### Searching crystals of space group I4/mmm for a crystal with a target shear modulus

I wanted to find which of 9 crystals of space group I4/mmm has a shear modulus of 143 GPa, within 3 GPa, calculating the shear modulus for one candidate at a time with PBEsol in the unnamed code.

For each candidate, the volume per atom from earlier calculations is as follows.

| candidate | volume per atom (Å³) |
|---|---|
| Ba2HfSe4 | 30.1 |
| CrN | 8.4 |
| ThRu2Si2 | 16.9 |
| ThRu2Sn2 | 21.1 |
| ThRu2Ge2 | 17.8 |
| Cu2PbS2 | 17.3 |
| ScAu2 | 17.8 |
| K2Na3I5 | 37.2 |
| Al4Co2AgRu | 12.8 |

Among crystals of space group I4/mmm, earlier results indicate that a larger volume per atom usually comes with a lower shear modulus. This tells me which candidate to try.

1. I began with ThRu2Ge2, whose shear modulus I calculated as 75 GPa.
2. The result is below the target. Next came CrN, with a smaller volume per atom of 8.4 Å³, which gave 143 GPa.

This crystal is the one I was looking for.